At which pressure does the lattice parameter c of HfTi4N5 (Immm) come to 15.196 Å, within 0.008 Å? Calculations with MACE-MPA-0 in MACE 0.3.16 answer this. Runs are possible at 0, 2, 4 and 8 GPa and at no other setting.

The first run, at 0 GPa, gives 15.212 Å. So far the result is too high. It is known that pressure usually shortens the lattice parameters, and this points to 2 GPa as the next setting. That run gives 15.171 Å. Between 0 GPa and 2 GPa, two adjacent settings, the result passes through 15.196 Å, yet neither setting lands within the tolerance. The closest result is 15.212 Å, from 0 GPa. A linear estimate places 15.196 Å at roughly 0.8 GPa.